The question here is at which shear strain between [110] and [001] the Fermi velocity of Ir (fcc) reaches 7.97 ×10⁵ m/s, within 0.01 ×10⁵ m/s. Calculations with PBEsol in GPAW 26.7.0 are used to answer it. Within this work, runs are possible at 0, +1.5, +3 and +4.5 % and at no other settings.

The first run, at +3 %, gives 7.91 ×10⁵ m/s. The value is too low. Which way to move is not yet known from one run, so 0 % is tried next and gives 8.00 ×10⁵ m/s. Linear estimation from the last two runs gives about +1.0 %. Of the available settings, +1.5 % lies nearest, and it yields 7.97 ×10⁵ m/s. This is within the tolerance, so the search ends here.